Finding the share of Al replaced by Cu that gives a target volume per atom for Al (fcc)

For Al (fcc), I searched for the share of Al replaced by Cu that gives a volume per atom of 12.9 Å³ within 0.2 Å³, using r2SCAN in the unnamed plane-wave code. Only 0, 25, 50, 75 and 100 % can be run, and nothing in between.

The initial calculation at 25 % gives 14.7 Å³. The value is above target. To find the direction, a second run at 75 % gives 12.1 Å³.

From a linear estimate the target lies at about 60 %, so next is 50 %, the closest available. It gives 13.0 Å³. That is close enough to 12.9 Å³ to be within the tolerance, so no further runs are needed.